To see where the density of GeC (rock salt) comes to 7.071 g/cm³ within 0.020 g/cm³, I varied the biaxial strain in the (001) plane and calculated each case with r2SCAN in GPAW 26.7.0. Of all the settings, only -3, -1.5, 0, +1.5 and +3 % are open to me for runs.

I started at 0 % and got 6.856 g/cm³.

The last result was too low, and since stretching a crystal usually lowers its density, -1.5 % was the sensible next setting. That run gave 6.966 g/cm³.

A straight line through the last two runs reaches the target at about -2.9 %. The nearest setting I could use was -3 %, and it gave 7.058 g/cm³.

This meets the target of 7.071 g/cm³ within the tolerance, and I ended the search after three runs.